## Finding a target effective electron mass among crystals that contain nitrogen

You wanted to know which of the 11 crystals that contain nitrogen has an effective electron mass of 0.56 mₑ, within 0.01 mₑ. Since the effective electron mass has to be calculated for one candidate at a time, I ran them one after another with PBE+D3(BJ) in VASP. For the structures, I took the ones previously relaxed with PBEsol.

From earlier calculations, the minimum direct gap of each candidate is already known, as the table below shows.

| candidate | minimum direct gap (eV) |
|---|---|
| Si3N4 (I-43d) | 4.3 |
| CsCSN (Pnma) | 4.3 |
| LiH2N (I-4) | 3.6 |
| Si3Ge3N8 (C2) | 3.0 |
| BaLi4N2 (I4_1/amd) | 1.1 |
| Ge2SiN4 (R3m) | 2.0 |
| Al2GaInN4 (P-42m) | 1.9 |
| Mg2SiSnN4 (I-4) | 2.5 |
| CaLi4N2 (I4_1/amd) | 1.6 |
| Ge3N4 (P31c) | 2.3 |
| Al4N3F3 (C2) | 3.2 |

In earlier results for crystals that contain nitrogen, the ones with a larger minimum direct gap mostly have a larger effective electron mass too, so I picked candidates with that in mind. The search began with BaLi4N2, at 0.30 mₑ. To bring the value up, the next candidate needed a larger minimum direct gap, so I took Ge3N4 (2.3 eV), which gave 0.26 mₑ. Against expectation, the value for Ge3N4 drifted away from the target, a sign that the minimum direct gap is not all that matters. I went on searching. Being too low, the result pointed to a crystal with a larger minimum direct gap. That was LiH2N, at 3.6 eV, with a result of 0.56 mₑ. This is therefore the crystal the search was meant to find, reached after three runs.